# On the biaxial strain in the (001) plane required for a prescribed maximum zone-centre phonon frequency without LO shift of YTaO4 (P2/c)

Calculations with PBE in VASP 6.6.1 are used to find the biaxial strain in the (001) plane at which the maximum zone-centre phonon frequency without LO shift of YTaO4 (P2/c) is 793.21 cm⁻¹, within 0.90 cm⁻¹. Runs can be performed at -0.8, 0, +0.8 and +1.6 % and at no other settings.

At 0 %, the first calculation yields 787.98 cm⁻¹. The value falls short of the target. Since one run does not indicate the direction of change, a second calculation is made at +1.6 %. It gives 775.71 cm⁻¹.

A linear estimate from the last two runs gives about -0.68 %. Since -0.8 % is the nearest available setting, it is used next, yielding 793.69 cm⁻¹. Since this is within the tolerance, the search terminates here, having required three runs.